### Selecting among crystals with the half-Heusler structure that contain germanium by linear thermal expansion coefficient at 300 K

Among 9 crystals with the half-Heusler structure that contain germanium, one is sought whose linear thermal expansion coefficient at 300 K is 16.82 ×10⁻⁶/K, within 0.40 ×10⁻⁶/K. Each candidate is calculated in turn, using PBEsol in VASP 6.6.1.

For each candidate, the formation energy is already known from earlier calculations. The following table gives these values.

\begin{tabular}{lr}
\hline
candidate & formation energy (eV/atom) \\
\hline
HfNiGe & -0.805 \\
ZrPtGe & -1.035 \\
TiPdGe & -0.662 \\
CaMgGe & -0.513 \\
LiTlGe & -0.102 \\
LiInGe & -0.259 \\
HfPtGe & -1.004 \\
LiGaGe & -0.291 \\
NiSiGe & -0.301 \\
\hline
\end{tabular}

Earlier results for crystals with the half-Heusler structure that contain germanium show that those with a higher formation energy mostly have a larger linear thermal expansion coefficient at 300 K. This guides the choice.

The first calculation is for LiTlGe. Its linear thermal expansion coefficient at 300 K is 20.38 ×10⁻⁶/K. The result is too high. The next candidate is NiSiGe, with a lower formation energy of -0.301 eV/atom. It gives 11.08 ×10⁻⁶/K. A straight line through the last two results puts the target at a formation energy of about -0.178 eV/atom. Of the candidates left, LiInGe comes nearest, at -0.259 eV/atom. It gives 16.91 ×10⁻⁶/K. This crystal is the one sought. The search took three runs.